Here it is shown how the biaxial strain in the (0001) plane can be found at which the strain normal to the plane of TiSiC2 (P6_3mc) equals −1.320 % to within 0.200 %. Each run is a calculation with PBE in VASP. For this question, the settings at which runs can be carried out are -2, -1, +1 and +2 %, and no others.

The search is started at −1 %, where 0.871 % is obtained.

So far the result is too high. It is known that a crystal that is stretched in a plane usually gets thinner across it. Accordingly, +2 % is tried next, and −1.890 % is obtained.

A linear estimate from the last two runs puts the target at about +1.4 %. Since the nearest setting that can be used is +1 %, the next run is made there. It gives −0.928 %.

The target of −1.320 % lies between the results for the neighbouring settings +1 % and +2 %, but neither result is within the tolerance. No setting meets the target. The closest is +1 %, with −0.928 %. A straight line between the two results reaches the target at about +1.4 %.